At which pressure does the volume per atom of ZnGeB4 (Pmmm) reach 9.29 Å³, within 0.03 Å³? I answer this question with r2SCAN calculations in VASP. For this question, I am limited to 0, 3, 6 and 9 GPa.

At 0 GPa the calculation gives 9.66 Å³. My result is too high at this point. Since pressure lowers the volume per atom, the next setting should be 6 GPa. It gives 9.27 Å³. This is within the tolerance, so the search ends here. If I interpolate between the runs, the value of exactly 9.29 Å³ lies at about 5.69 GPa.